Using UPET with PET-OMat-S+D3(BJ), candidates among 13 crystals that contain nitrogen are calculated one by one until one has a maximum zone-centre phonon frequency without LO shift of 577 cm⁻¹, within 40 cm⁻¹. Earlier calculations give the mean nearest-neighbour distance of each candidate:

```
candidate   structure  mean nearest-neighbour distance (Å)
MgSnN2           R-3m                                2.227
Sc2AlIn2N5         Cm                                2.174
BiPN2Cl4           Cm                                1.982
In6As5N          P31m                                2.446
MgPbN2           R-3m                                2.300
MgGeN2           R-3m                                2.078
ZnGeN2            R3m                                1.880
InB5N6          P-62m                                1.518
GaBAsN          P-6m2                                1.900
Ti3SnN4Cl4       Cmm2                                2.141
Y2Sc2InN5         R3m                                2.320
ScB7N8           Cmm2                                1.484
C8NCl4            P-1                                1.464
```

Choice of candidate uses a trend from earlier results: among crystals that contain nitrogen, those with a larger mean nearest-neighbour distance mostly have a lower maximum zone-centre phonon frequency without LO shift.

Beginning with ScB7N8 gives 1549 cm⁻¹. Since the value is too high, a crystal with a larger mean nearest-neighbour distance is chosen next. This is MgGeN2, with 2.078 Å, and it gives 692 cm⁻¹. On a linear estimate, the required mean nearest-neighbour distance is about 2.158 Å. The nearest remaining crystal, Sc2AlIn2N5 with 2.174 Å, gives 634 cm⁻¹. By a straight-line estimate the target lies at a mean nearest-neighbour distance of about 2.268 Å. Next is MgPbN2 (2.300 Å), the closest left: 489 cm⁻¹. A straight line through the last two results puts the target at a mean nearest-neighbour distance of about 2.224 Å. Nearest among those left is MgSnN2 (2.227 Å), which gives 595 cm⁻¹. It meets the target of 577 cm⁻¹. This is the crystal sought.